Locating the pressure at which AlNi (CsCl type) attains a target volume per atom

At what pressure does AlNi (CsCl type) attain a volume per atom of 11.285 Å³, to within 0.020 Å³? Calculations with PBEsol in VASP 6.6.1 are used to answer this. Within this study, a crystal can be evaluated at 0, 2.5, 5 and 7.5 GPa only.

Starting at 0 GPa, one obtains 11.731 Å³.

The result up to this point is too high. Given that pressure lowers the volume per atom, the setting 2.5 GPa is examined next. It gives 11.566 Å³.

A linear estimate from the last two runs places the target near 6.8 GPa. The closest setting available is 7.5 GPa, which yields 11.272 Å³.

The target of 11.285 Å³ is thereby met within the tolerance, and the search stops here.